The lattice parameter a of crystals of space group P-4m2 that contain palladium and the choice of one crystal to match a target

The target was a lattice parameter a of 3.59 Å, with a tolerance of 0.01 Å, and the candidates were 13 crystals of space group P-4m2 that contain palladium. Each run used PET-OMat-S in UPET and covered a single candidate. The known mean atomic mass of each candidate is given below.

| candidate | mean atomic mass (u) |
|---|---|
| AlFeCo3Pd3 | 72 |
| Fe3Pd3Pt2 | 110 |
| NiPd2IrGe2 | 102 |
| SrPdPt | 130 |
| MnFeNi4Pd2 | 70 |
| AlFeCu3Pd3 | 74 |
| Fe2Co3Pd3 | 76 |
| Cu7Ag2Pd3 | 82 |
| Fe2Pd3Pt3 | 127 |
| MnCoPd3Pt3 | 127 |
| MnCo2Ni4Pd | 64 |
| Mn2AgPdAs2 | 79 |
| MnCoNi3Pd3 | 76 |

Earlier data on crystals of space group P-4m2 that contain palladium showed a higher mean atomic mass mostly paired with a larger lattice parameter a. The next candidate was chosen with this in mind.

Starting with AlFeCo3Pd3, we found a lattice parameter a of 3.79 Å. Being too high, the result led to the choice of MnCo2Ni4Pd, a crystal with a lower mean atomic mass of 64 u, which yielded 3.59 Å. The value was close enough to 3.59 Å, and the search stopped with this crystal.